The exercise asked at which biaxial strain in the (110) plane the density of Ba2RuO4 (I4/mmm) reached 6.78 g/cm³, within 0.02 g/cm³. Calculations with PBE in VASP 6.6.1 were used to answer it. The available settings were -1.5, 0, +1.5 and +3 %, and no calculations were made between or beyond them.

The search started with a run at 0 %, which gave 6.64 g/cm³. At this stage the value was too low. It is known that stretching a crystal usually lowers its density. The search therefore continued with −1.5 %, and the result was 6.78 g/cm³. The result was close enough to 6.78 g/cm³, within the tolerance, and the search stopped here.